Which of 9 crystals that contain silicon has a bulk modulus of 249.2 GPa, within 4.0 GPa? We answer this by calculating the bulk modulus with SevenNet-l3i5 in SevenNet 0.13.0, one candidate after the other.

Earlier calculations give the volume per atom of each candidate, listed in the table below.

```
candidate	structure	volume per atom (Å³)
ZrNbSiC	R3m	15.1
ZrHfTi2Si8	Cm	15.4
La2FeSiO6	P-1	11.6
Si2Ge3Pb	I-4m2	25.3
Li2ZnSiS4	Pmn2_1	19.8
Cd4SiSnO8	F-43m	13.4
Ru2SiGe	Heusler	13.3
NiIr3Si3Ge	Pm	14.3
Ti4Ni4Si3Ge	Pm	13.4
```

Earlier results for crystals that contain silicon show that those with a larger volume per atom mostly have a lower bulk modulus. This guides which candidate to try next.

The first candidate is ZrHfTi2Si8, and its bulk modulus comes out as 147.3 GPa. The target lies above this result, so the search continues with Ru2SiGe, which has a smaller volume per atom of 13.3 Å³. It yields 248.1 GPa. This crystal therefore meets the target of 249.2 GPa, and the search is complete after two runs.